We look for a crystal with an effective hole mass of 1.39 mₑ, allowing 0.07 mₑ, among 12 crystals of four elements. One candidate at a time is calculated with PBEsol in VASP. The crystal structures were relaxed beforehand with PBE, a different method from the one used for the values here.

Values of the band gap for all candidates, known from earlier calculations, are given here.

```
candidate           band gap (eV)
YAl2InN4 (P-42m)            1.225
Zn2GeSnN4 (Pc)              0.737
Ba3PbS2O10 (Cm)             3.388
ZrTi2GeO8 (Imm2)            1.397
CsTlBrCl (P4mm)             2.888
NaZr2BiO6 (C2/m)            3.224
HfAl2PbO6 (R32)             2.304
Y2Sc3AlN6 (C2)              0.420
Mg4Cu4AsP3 (P-43m)          0.458
Zn2GaIn3O8 (Cm)             0.708
BaSrHf2O6 (Cmmm)            3.464
La2SnPbO6 (R-3)             2.492
```

Within crystals of four elements, the effective hole mass has mostly been larger where the band gap is larger, according to earlier results. This rule, limited to crystals of four elements, steers the choice of candidates.

The search starts with ZrTi2GeO8, which gives 2.06 mₑ. Since the result lies above the target, we turn to a crystal with a smaller band gap. This is Y2Sc3AlN6, at 0.420 eV, and it gives 0.68 mₑ. The last two points, on a straight line, reach the target at a band gap near 0.923 eV. The nearest candidate still untried is Zn2GeSnN4 (0.737 eV), which gives 0.27 mₑ. This is a step in the wrong direction. For Zn2GeSnN4 the band gap did not predict the result well, which shows that other factors matter too. The search goes on. Since the result lies below the target, we turn to a crystal with a larger band gap. This is YAl2InN4, at 1.225 eV, and it gives 1.35 mₑ. This is close enough to 1.39 mₑ, so this crystal is the answer to the search.